The question is which of 11 films with (0001) faces has a work function of 4.6 eV, within 0.1 eV. I calculate the work function with PBEsol in Quantum ESPRESSO, one candidate at a time.

From earlier calculations I already have the mean nearest-neighbour distance of every candidate. They are listed here.

| candidate | crystal structure | film | mean nearest-neighbour distance (Å) |
|---|---|---|---|
| TaGe2(0001) | P6_222 | 13.5 Å | 2.61 |
| In2Pt3(0001) | P6_3/mmc | 13.7 Å | 2.72 |
| Ag(0001) | hcp | 4.7 Å | 2.86 |
| NiPt2(0001) | CdI2 type | 19.4 Å | 2.58 |
| La(0001) | – | 12 Å, La at the surface | 3.53 |
| Rh3Si2(0001) | – | 10 Å, Rh at the surface | 2.39 |
| TiNi3(0001) | P6_3/mmc | 10.3 Å | 2.45 |
| Zr(0001) | hcp | 7.7 Å | 3.08 |
| Zr6BCN2(0001) | – | 10 Å, B at the surface | 2.23 |
| MoSi2(0001) | P6_222 | 13.1 Å | 2.50 |
| Sc(0001) | hcp | 15.3 Å | 3.13 |

Earlier results for films with (0001) faces show that those with a larger mean nearest-neighbour distance mostly have a smaller work function. This relation guides the choice among the candidates. The first candidate is La(0001), with a work function of 3.3 eV. That is too low, so the next candidate should have a smaller mean nearest-neighbour distance. I chose Ag(0001), whose mean nearest-neighbour distance is 2.86 Å. It gives 4.7 eV. The result meets the target value 4.6 eV, so this is the crystal I was looking for.